## Fermi velocity of Sc (hcp) as a function of biaxial strain in the (10-10) plane

At which biaxial strain in the (10-10) plane does Sc (hcp) attain a Fermi velocity of 2.238 ×10⁵ m/s, within a tolerance of 0.007 ×10⁵ m/s? Calculations with TPSS in Quantum ESPRESSO are used to answer this. The crystal structures used in these calculations had previously been relaxed with r2SCAN. The set of admissible settings is restricted to 0, +0.75, +1.5 and +2.25 %.

An initial calculation at 0 % yields 2.288 ×10⁵ m/s. At the extreme setting used first, the computed value is too high. The remaining settings lie on a single side, and +1.5 % is taken next. It gives 2.198 ×10⁵ m/s. A straight line through the last two runs reaches the target at about +0.83 %. The nearest available setting is +0.75 %, which gives 2.242 ×10⁵ m/s. The result matches the target within the tolerance, and the workflow stops after three runs.